The question considered here is which of 15 crystals of space group R3m that contain chlorine has a band gap of 1.86 eV, within 0.10 eV. The band gap is calculated for one candidate at a time with LDA in SIESTA.

Listed below is the volume per atom of each candidate, as found in earlier calculations.

```
candidate  volume per atom (Å³)
Hf2BrN2Cl                 16.74
CuBiNCl                   16.73
NbBiCl                    23.19
MgCuPCl                   17.75
MgCrPCl                   18.18
LiYNCl                    15.44
NiAgPCl                   15.82
Na3LiICl3                 21.82
NiAgSbCl                  18.61
LiGaNCl                   12.62
NbSbCl                    22.08
Ti2BrN2Cl                 14.75
LiAlNCl                   11.73
Zr2BrN2Cl                 17.29
NiAgAsCl                  16.74
```

Among crystals of space group R3m that contain chlorine, a larger volume per atom has generally gone together with a smaller band gap in earlier results, and the search makes use of this. The first calculation concerns LiAlNCl, and the result is 4.11 eV. As the result exceeds the target, the next candidate should have a larger volume per atom. Hf2BrN2Cl, with 16.74 Å³, gives 1.83 eV. This crystal is the one sought, and the search concludes after two runs.